At which strain along [0001] under uniaxial stress does the transverse strain of Ta2Co9Mo (R-3m) reach -0.15 %, within 0.03 %? Calculations with PET-OMat-S in UPET answer this. Only the settings -1.6, -0.8, +0.8 and +1.6 % are available for a run, and the search stays within them.

A first run at -1.6 % returns 0.36 %. So far the value is too high. We know that a crystal that is stretched in one direction usually shrinks across it. This points to -0.8 % as the next setting, and it yields 0.17 %. Drawing a straight line through the last two results, we expect the target at about +0.55 %. The closest setting we can use is +0.8 %, which yields -0.17 %. This lies within the tolerance, so the search stops after three runs.